Films that contain lead: identification of a crystal with a specified ionisation energy

Target: ionisation energy of 8.00 eV, within 0.10 eV, among 10 films that contain lead. Method PBE0@PBE, program GPAW 26.7.0, one candidate per run. Geometries: relaxed earlier with PBEsol. For reference, the band gap of each candidate, known from previous calculations, is tabulated here.

| candidate | crystal structure | film | band gap (eV) |
|---|---|---|---|
| Ba2PbO4(001) | I4/mmm | 19.9 Å | 3.1 |
| Pb4TeSe2S(100) | C2/m | 14.2 Å | 2.1 |
| CaPbTe2(11-20) | R-3m | 6.8 Å | 1.6 |
| SnPbSeS(11-20) | R3m | 8.4 Å | 2.0 |
| PbTe(110) | rock salt | 13.6 Å | 1.8 |
| BaPbH2Cl2(100) | – | 9 Å, Pb at the surface | 3.6 |
| Pb3TeSe2(110) | I4/mmm | 12.5 Å | 1.8 |
| WPbO4(001) | I4_1/a | 9.0 Å | 5.1 |
| Pb3SeS2(110) | I4/mmm | 11.9 Å | 2.2 |
| Ca2PbF6(10-10) | P-3m1 | 13.7 Å | 6.8 |

Previous results show that, for films that contain lead, the band gaps and ionisation energies mostly rise together: a larger band gap goes with a higher ionisation energy. The choice was made accordingly.

The first candidate is Pb3TeSe2(110). Its ionisation energy comes out as 4.94 eV. Since the result is too low, Ca2PbF6(10-10) follows, its band gap being larger at 6.8 eV. It gives 7.98 eV. This result meets the target of 8.00 eV, so the crystal sought has been found, after two runs.